### Finding the biaxial strain in the (001) plane at which Cu (fcc) reaches a target c-axis Drude plasma energy

To find the biaxial strain in the (001) plane at which the c-axis Drude plasma energy of Cu (fcc) is 9.06 eV, within 0.01 eV, I ran a series of calculations with PBEsol in the unnamed plane-wave code. Runs are possible only at -1.6, -0.8, +0.8 and +1.6 %, so that is the set of settings to choose from.

At -1.6 %, the first calculation came out at 9.16 eV. Since the starting run sat at the extreme end of the range and its result was already too high, the search could only move the other way. I tried -0.8 % next and got 9.14 eV. A straight line through the last two runs reaches the target at about +2.40 %, and the nearest setting available is +1.6 %, which gave 9.02 eV. From a linear estimate based on the last two runs, the target should lie near +0.80 %, so I went to the nearest available setting, +0.8 %, and got 9.06 eV. Since this lies within the tolerance, the search was complete after four runs.